### Finding the strain along [001] under uniaxial stress that gives Th2CeO6 (Immm) a target density

We ask at which strain along [001] under uniaxial stress the density of Th2CeO6 (Immm) reaches 9.292 g/cm³, within 0.005 g/cm³, and answer with PBEsol calculations in the unnamed code. Runs are available at -1.6, -0.8, 0, +0.8 and +1.6 % and at no other setting.

At 0 %, the first calculation yields 9.282 g/cm³.
It is known that stretching a crystal usually lowers its density. As the present result is too low, the search continues with −0.8 % and finds 9.309 g/cm³.
No available setting meets the tolerance. The neighbouring settings −0.8 % and 0 % bracket the target of 9.292 g/cm³, yet both miss it. Of the two, 0 % comes closest at 9.282 g/cm³. Linear interpolation places the target at about −0.30 %.